Search over strain along [110] under uniaxial stress for the target uniaxial stress of AlAs (zinc blende)

The aim here is to find the strain along [110] under uniaxial stress at which AlAs (zinc blende) has a uniaxial stress of -1.73 GPa, to within 0.40 GPa. The runs were done with LAK in VASP 6.6.1. Calculations are available only at the following settings: -3, -1.5, +1.5 and +3 %.

The first run, at +1.5 %, gives 1.80 GPa. The value so far is too high. Since more stretching needs more tensile stress, the next setting to try is -3 %, which gives -3.94 GPa.

A straight line through the last two runs reaches the target at about -1.3 %. The nearest available setting is -1.5 %, which gives -1.91 GPa. The search is finished: the result lies within the tolerance, reached in three runs.